Tuning the density of NiO2 (P-3m1) through the biaxial strain in the (0001) plane

The aim of this part of the work was to locate the biaxial strain in the (0001) plane for which the density of NiO2 (P-3m1) equals 4.913 g/cm³ within a tolerance of 0.008 g/cm³. The calculations were carried out with PBE+D3(BJ) in VASP 6.6.1. Since runs are possible only at -1.5, -0.75, 0, +0.75 and +1.5 %, the answer is restricted to these values.

An initial calculation at 0 % yields 4.985 g/cm³.

It is known that stretching a crystal usually lowers its density. As the current result was too high, this pointed to +0.75 % as the next setting, and the run there gave 4.949 g/cm³.

A straight line through the last two results reaches the target at about +1.50 %. The nearest available setting is +1.5 %, which gives 4.914 g/cm³.

This is close enough to the target of 4.913 g/cm³ to fall within the tolerance, which ended the search.